Selection of a crystal with a target maximum gap near the Fermi level from tin-doped crystals that contain nitrogen

To find which of 9 tin-doped crystals that contain nitrogen has a maximum gap near the Fermi level of 1.418 eV within 0.080 eV, calculations with PBE in VASP were carried out candidate by candidate.

The following table gives the change in volume per atom of the candidates, taken from earlier calculations.

| candidate | crystal structure | defect | change in volume (%) |
|---|---|---|---|
| Sc2AlInN4 | P2/m | Sn-doped, cell of 32 atoms | -0.43 |
| AlGa3In4N8 | Pm | Sn-doped, cell of 32 atoms | 2.58 |
| P3N5 | Imm2 | Sn-doped, cell of 32 atoms | 5.90 |
| ScAl3N4 | Pmm2 | Sn-doped, cell of 32 atoms | 2.55 |
| ScAlGa2N4 | P3m1 | Sn-doped, cell of 32 atoms | 3.14 |
| ZrSi2Ge3N8 | Imm2 | Sn-doped, cell of 28 atoms | 2.61 |
| Nb3Ga3N8 | Pm | Sn-doped, cell of 28 atoms | 1.71 |
| Al3Ga2InN6 | P3m1 | Sn-doped, cell of 36 atoms | 2.59 |
| Si2GeN4 | Pm | Sn-doped, cell of 28 atoms | 4.18 |

The selection was guided by earlier results for tin-doped crystals that contain nitrogen, in which a larger change in volume per atom is mostly accompanied by a larger maximum gap near the Fermi level.

The search was begun with Sn-doped Nb3Ga3N8, for which 1.548 eV was obtained.

This result is too high, so a candidate with a smaller change in volume per atom was taken next: Sn-doped Sc2AlInN4, with a change in volume per atom of -0.43 %. It gave 1.417 eV.

The result matches the target of 1.418 eV, and the search among the crystals was ended.